Here we search 11 crystals of four elements for a band gap of 3.3 eV, to within 0.1 eV. Each candidate is calculated in turn with HSE06, using VASP 6.6.1. For the record, r2SCAN was used to relax the crystal structures before these values were calculated.

The mean atomic mass of each candidate is already known and is listed below.

```
candidate           mean atomic mass (u)
Zn2BeTeSe2 (P3m1)                  70.89
Sc2AlInO6 (R3)                     32.77
CaTiAl2O6 (R32)                    23.79
Cs2InAgCl6 (Fm-3m)                 70.12
CuAu2PS4 (I-4)                     77.09
LiTi2BiO6 (R3)                     40.76
Ga4Te2Se3S (Cm)                    80.31
In2GeTe2S2 (Imm2)                  88.80
Cd2Ge2Br3N3 (R3)                   65.18
ZnCdTeSe (Pmm2)                    96.09
ZrHfTi2O8 (Pmmm)                   41.12
```

For crystals of four elements, earlier data suggest the mean atomic mass and the band gap mostly move in opposite directions: a higher mean atomic mass usually means a smaller band gap. This steers the search.

1. For the first candidate, Sc2AlInO6, the calculated band gap is 5.6 eV.
2. Above target. Next is Cd2Ge2Br3N3, chosen for its higher mean atomic mass (65.18 u), and it gives 0.6 eV.
3. The last two results, taken on a straight line, suggest a mean atomic mass of roughly 47.68 u. Nearest to that among the rest is ZrHfTi2O8 (41.12 u), giving 3.3 eV.

This crystal meets the target, so the search is done.